# Selecting a crystal by effective hole mass among crystals of space group P-4m2

We seek, among 9 crystals of space group P-4m2, one whose effective hole mass is 2.29 mₑ within 0.04 mₑ, calculating the effective hole mass of one candidate at a time with PBEsol in VASP 6.6.1.

Earlier calculations give the following values of band gap for the candidates.

| candidate | band gap (eV) |
|---|---|
| InAlN2 | 1.109 |
| ZrHf2Si4SnO16 | 3.257 |
| ScAlP2 | 0.904 |
| CsKCdSe2 | 0.838 |
| ScInN2 | 1.236 |
| Al3CuAs2Te2 | 0.752 |
| Al3GaSb4 | 0.779 |
| Al3CuAs2S2 | 1.144 |
| Al3CuAs2Se2 | 0.927 |

In earlier results for crystals of space group P-4m2, the effective hole mass is mostly larger where the band gap is larger. This is used to select among the candidates.

For CsKCdSe2, the first candidate, the effective hole mass is 1.14 mₑ. Since the last result is too low, the next candidate has a larger band gap: ScInN2, at 1.236 eV, giving 1.12 mₑ. The result for ScInN2 moved away from the target, against the rule of thumb. So band gap is not all that counts. The search continues. Since the last result is too low, the next candidate has a larger band gap: ZrHf2Si4SnO16, at 3.257 eV, giving 2.29 mₑ. The result matches the target 2.29 mₑ, so this is the crystal looked for. The search stops after three runs.